The goal is a mean nearest-neighbour distance of 1.9066 Å, within 0.0200 Å, among 11 crystals that contain gallium. The candidates are calculated one by one with r2SCAN in VASP.

Each candidate's mean atomic mass is known in advance, as shown in the following table.

```
candidate,structure,mean atomic mass (u)
Ga5InN6,R3,45.6
GaIn5N6,P-4m2,60.7
Ga3SbAsP,P3m1,72.8
YScGa2N4,Cm,41.2
Ga3As2N,Cmc2_1,62.2
GaW3,Pm-3n,155.3
Ga6SbAs3P2,Cm,68.9
Al3Ga2InN6,P1,34.9
ScGa3N4,P-43m,38.8
Na3Ga2In3N6,P-6,45.5
Al2Ga6AsP7,P3m1,47.8
```

For crystals that contain gallium, earlier results suggest that the mean atomic mass and the mean nearest-neighbour distance mostly rise together, so those with a higher mean atomic mass tend to have a larger mean nearest-neighbour distance. This guides the choice.

The search begins with GaW3, at 2.5594 Å. Because the result is too high, we choose GaIn5N6 next, whose mean atomic mass of 60.7 u is lower. Its value is 2.1189 Å. That is too high, so a crystal with a lower mean atomic mass is next: Al3Ga2InN6, whose mean atomic mass is 34.9 u. It gives 1.9162 Å. This is the crystal we were looking for, so the search ends here, after three runs.